This example searches among 14 crystals of space group Pmn2_1. The goal is a band gap of 0.86 eV, within 0.09 eV. Each run calculates one candidate with PBE+D3(BJ) in GPAW.

For every candidate we already know the mean atomic mass. The table gives it.

| candidate | mean atomic mass (u) |
|---|---|
| Al2PCl | 30 |
| Al2SbAs | 63 |
| BiSbTe4 | 140 |
| AlGaO3 | 29 |
| InAuPCl | 95 |
| InAuSbCl | 117 |
| HgCdSe2 | 118 |
| VReTeS3 | 77 |
| NbSbO4 | 46 |
| Sn2TeSe3 | 100 |
| AlGaS3 | 39 |
| Sb4Se3S3 | 82 |
| HfMoTe4 | 131 |
| AlGaSe3 | 67 |

To choose, we look at earlier results for crystals of space group Pmn2_1. There, a smaller band gap mostly goes with a higher mean atomic mass.

The search begins with NbSbO4, which gives 2.58 eV. We are too high. A crystal with a higher mean atomic mass should help. InAuSbCl has 117 u and gives 0.00 eV. Fit a straight line to the last two results. The target then lies at a mean atomic mass of roughly 93 u. So we take InAuPCl, whose mean atomic mass is 95 u. It gives 0.00 eV. We are too low. A crystal with a lower mean atomic mass should help. Al2SbAs has 63 u and gives 0.86 eV. The search ends here, since this crystal is the one we looked for.